Which of the crystals that contain oxygen has the wanted volume per atom

We now ask which of 12 crystals that contain oxygen has a volume per atom of 17.04 Å³, within 0.40 Å³. The volume per atom is calculated with PBE in VASP 6.6.1, one candidate at a time. Each candidate comes with a known mean atomic mass, listed here.

```
candidate  structure  mean atomic mass (u)
Be2H3O          Amm2                  6.17
Zn4SeO3         P3m1                 48.56
TiPbO4        P4/mmm                 53.18
HfO2        I4_1/amd                 70.16
ZrO5          P4/mmm                 28.54
Al2O3           Pmm2                 20.39
ScSi4O        P6/mmm                 28.88
Zr2PbO         P-3m1                101.41
PbO            P-3m1                111.60
Ho2O            C2/m                115.29
Sr2ZrO3        P-3m1                 52.41
MgZr2O2       P6/mmm                 47.75
```

The choice is guided by what earlier results show for crystals that contain oxygen. Within this group, a higher mean atomic mass mostly comes with a larger volume per atom. For TiPbO4, the first crystal we calculate, the volume per atom is 11.22 Å³. The result is below the target. We therefore choose a candidate with a higher mean atomic mass, namely PbO at 111.60 u, and obtain 18.00 Å³. From a linear estimate based on the last two runs, the target should lie at a mean atomic mass near 103.33 u. The closest candidate left is Zr2PbO, with 101.41 u. Its result is 17.99 Å³. Since the value is too high, the next candidate should have a lower mean atomic mass. We take HfO2, with 70.16 u, which gives 14.13 Å³. At this point the search has found no crystal that fits. The wanted mean atomic mass should lie between 70.16 u and 101.41 u, as the results and the guiding rule indicate, and no candidate left to try lies in that range. Across four runs, the closest value was 17.99 Å³, for Zr2PbO.